The uniaxial stress of Co2Ni3Si10 (Immm) is to be brought to 3.5 GPa, within 0.6 GPa. The required strain along [100] under uniaxial stress is found by runs with PBEsol, done in VASP. Only the settings -3, -1.5, +1.5 and +3 % are available for runs.

The starting point is +3 %. There, 6.4 GPa is found. The present value is too high. The side to search is set by a known relation: more stretching needs more tensile stress. Accordingly -1.5 % is used. It yields -3.2 GPa.

By a linear estimate, about +1.6 % is needed. This is rounded to +1.5 %. There, 3.2 GPa is obtained. This is within the tolerance, and the search ends.